Aim: the biaxial strain in the (11-20) plane that brings the density of WO3 (P6/mmm) to 6.7 g/cm³, within 0.1 g/cm³. Method: LDA in SIESTA. My calculations are restricted to the settings -1, 0, +1 and +2 %, so I cannot evaluate any value in between.

I start at +1 %. The result is 6.4 g/cm³. So far the value is too low. It is known that stretching a crystal usually lowers its density. I therefore choose 0 % as the next setting and obtain 6.5 g/cm³. The value moved toward the target without reaching it, so I continue to -1 %. It gives 6.7 g/cm³. That meets the target of 6.7 g/cm³ within the tolerance, and the search ends after three runs.